The task is to find, among 11 sheets that contain tungsten, the one with a minimum direct gap of 1.3 eV within 0.1 eV. Calculations with r2SCAN+D3(BJ) in VASP 6.6.1 treat the candidates one by one.

The table below lists the mean nearest-neighbour distance for each candidate, taken from earlier calculations.

```
candidate          form  mean nearest-neighbour distance (Å)
W3MoSeS7       2 layers                                 2.41
WTeSe          3 layers                                 2.60
WSe2           4 layers                                 2.53
Cu2WS4         4 layers                                 2.25
W3MoTeS7       2 layers                                 2.43
W2TeSe2S       2 layers                                 2.50
W4Se7S     single layer                                 2.49
W2SeS3     single layer                                 2.42
W3TeSe2S3      2 layers                                 2.47
WMoTeSe3       2 layers                                 2.56
WAsBr      single layer                                 2.58
```

Earlier results for sheets that contain tungsten show that those with a larger mean nearest-neighbour distance mostly have a smaller minimum direct gap. This guides the choice of candidates.

1. The first result, for Cu2WS4, is 2.1 eV.
2. Since the value lies above the target, the search picks W2SeS3, whose mean nearest-neighbour distance of 2.42 Å is larger. It gives 1.9 eV.
3. Too high. A candidate with a larger mean nearest-neighbour distance follows, namely WSe2 at 2.53 Å, and yields 1.6 eV.
4. The value is too high, so WTeSe, with a larger mean nearest-neighbour distance of 2.60 Å, comes next and gives 0.8 eV.
5. A straight line through the last two results reaches the target at a mean nearest-neighbour distance near 2.56 Å. Nearest among those left is WMoTeSe3 (2.56 Å), with a result of 1.4 eV.

The crystal therefore fits the target, which ends the search.